Calculations with PET-OMAD-S in UPET are used to identify which of 10 crystals of space group Immm has a transverse speed of sound of 2.86 km/s, to within 0.10 km/s. They are done one candidate at a time.

Each candidate's mean atomic mass is available beforehand and is shown in the table.

\begin{tabular}{lr}
\hline
candidate & mean atomic mass (u) \\
\hline
Al8RuOs3 & 74.0 \\
Al8Ru3Os & 59.1 \\
NbV3SiC3 & 38.7 \\
CdPb2TeSe2 & 135.4 \\
MgPb2TeSe2 & 120.7 \\
TaVB4 & 45.9 \\
YSc2N3 & 36.8 \\
W3GeO8 & 62.7 \\
La2YS3 & 77.2 \\
TaPd2 & 131.3 \\
\hline
\end{tabular}

For crystals of space group Immm, earlier results indicate that a higher mean atomic mass mostly goes with a lower transverse speed of sound, and the choice of candidates is guided by this.

The search opens with CdPb2TeSe2. Its transverse speed of sound is 1.59 km/s. Too low. We move to a lower mean atomic mass and take La2YS3, whose mean atomic mass is 77.2 u. The result is 2.37 km/s. From the last two results, a linear estimate places the target near a mean atomic mass of 40.6 u. NbV3SiC3, with 38.7 u, is the nearest candidate left and gives 4.16 km/s. The last two results indicate, by a linear estimate, a mean atomic mass of roughly 66.7 u. Among those left, W3GeO8 with 62.7 u is nearest, and its result is 2.83 km/s. This crystal is therefore the one that was sought, and the search ends here.